For ErGa3 (Cu3Au type), the pressure is sought at which the density of states near the Fermi level comes to 1.949 states/eV per atom, within 0.020 states/eV per atom. Each run is a calculation with r2SCAN in VASP 6.6.1. Prior to these calculations, all structures were relaxed with PBEsol. The set of settings at which calculations were possible is limited to 0, 5, 10 and 15 GPa.

The starting point is 0 GPa, for which the calculation returns 1.992 states/eV per atom. A value that is too high at an extreme setting leaves only one direction open. Accordingly, 5 GPa was examined next, and it gave 1.915 states/eV per atom. No setting satisfies the requirement. The target, 1.949 states/eV per atom, falls between the results obtained with the neighbouring settings 0 GPa and 5 GPa, and neither is within the tolerance. Setting 5 GPa comes nearest, with 1.915 states/eV per atom. Interpolating linearly between the two gives approximately 2.8 GPa.